This section searches 10 crystals that contain sulfur for a crystal with a volume per atom of 22.02 Å³, to within 0.50 Å³. Each candidate in turn is calculated in GPAW with BLYP+D4.

The table below lists the mean atomic mass of each candidate, which is already known.

| candidate | structure | mean atomic mass (u) |
|---|---|---|
| PbS | rock salt | 120 |
| TaS2 | P6_3/mmc | 82 |
| BaS | rock salt | 85 |
| HfS2 | CdI2 type | 81 |
| WS2 | P6_3/mmc | 83 |
| MoS2 | P-3m1 | 53 |
| MnS | rock salt | 43 |
| PtS2 | CdI2 type | 86 |
| CdS | zinc blende | 72 |
| SnS2 | CdI2 type | 61 |

Previous results for crystals that contain sulfur indicate that a higher mean atomic mass mostly comes with a larger volume per atom. Candidates are chosen with this in mind.

1. The search starts with MoS2. Its volume per atom is 17.30 Å³.
2. This is too low, so a crystal with a higher mean atomic mass comes next: SnS2, with 61 u. It gives 22.36 Å³.

Since this falls within the tolerance, the search is complete and this crystal is the answer.